We have 11 crystals that contain lutetium and want one whose maximum zone-centre phonon frequency without LO shift is 481.8 cm⁻¹, give or take 10.0 cm⁻¹. We calculate the maximum zone-centre phonon frequency without LO shift for one candidate after another with PET-OMAD-S in UPET 0.3.1.

Here is the mean nearest-neighbour distance for each candidate, taken from earlier calculations.

| candidate | mean nearest-neighbour distance (Å) |
|---|---|
| LuPd2Sn (Heusler) | 2.87 |
| LuPdSb (half-Heusler) | 2.79 |
| RbLuSe2 (R-3m) | 2.96 |
| LuNi2Sn (Heusler) | 2.74 |
| LuNbSi2 (Pmc2_1) | 2.55 |
| Lu2MgC2 (P-3m1) | 2.43 |
| Lu3CuTe2S3 (P-62m) | 2.44 |
| LuAu2 (I4/mmm) | 2.94 |
| LuNi2 (cubic Laves) | 2.61 |
| LuTlCu2 (Heusler) | 2.82 |
| LuH2 (fluorite) | 2.15 |

For crystals that contain lutetium, earlier results tell us something useful: when the mean nearest-neighbour distance is larger, the maximum zone-centre phonon frequency without LO shift is mostly lower. So we let the mean nearest-neighbour distance steer the search.

First up is LuH2. It comes out at 1192.2 cm⁻¹. That lands too high. We choose LuPdSb, which has a larger mean nearest-neighbour distance of 2.79 Å, and get 151.8 cm⁻¹. We take a linear estimate through the last two results: a mean nearest-neighbour distance of about 2.59 Å. The best match left is LuNi2, at 2.61 Å, which gives 289.9 cm⁻¹. A straight line through the last two results aims at a mean nearest-neighbour distance near 2.36 Å. So we run Lu2MgC2, whose mean nearest-neighbour distance of 2.43 Å is the closest left, and get 436.0 cm⁻¹. The target is 481.8 cm⁻¹, and the results plus the guiding rule place the wanted mean nearest-neighbour distance somewhere between 2.15 Å and 2.43 Å. When we check the candidates we have not run yet, none of them has a mean nearest-neighbour distance in that band. The search therefore ends here, with Lu2MgC2 closest at 436.0 cm⁻¹.